### Screening crystals that contain aluminium by maximum zone-centre phonon frequency without LO shift

The question is which of the 11 crystals that contain aluminium reaches a maximum zone-centre phonon frequency without LO shift of 401 cm⁻¹ within 20 cm⁻¹. Each candidate gets its own calculation with PET-OMAD-S in UPET 0.3.1.

For all candidates the mean atomic mass is known in advance.

```
candidate   structure  mean atomic mass (u)
Al2NiRu       Heusler                    53
AlInSbN           R3m                    69
AlGa2In3N6       P31m                    50
Al2In2BN5       I-4m2                    36
ZnAl2Pt         P-3m1                    79
Al3CuPtRu        Pmmm                    73
AlInBN3          P3m1                    32
AlAs         P4_2/mnm                    51
AlIn2P3         I-4m2                    58
Al3GaP2N2        P3m1                    30
AlGa2SbAs2     Pmn2_1                    73
```

Earlier results on crystals that contain aluminium give a trend. Where the mean atomic mass is higher, the maximum zone-centre phonon frequency without LO shift is mostly lower. The choice of candidate follows it. ZnAl2Pt goes first and gives 269 cm⁻¹. The result is below the target, so a crystal with a lower mean atomic mass comes next. This is AlInSbN, with 69 u. Its result is 671 cm⁻¹. The result lies above the target. Next is Al3CuPtRu, with a higher mean atomic mass of 73 u. It gives 389 cm⁻¹. This is the crystal sought. The search took three runs.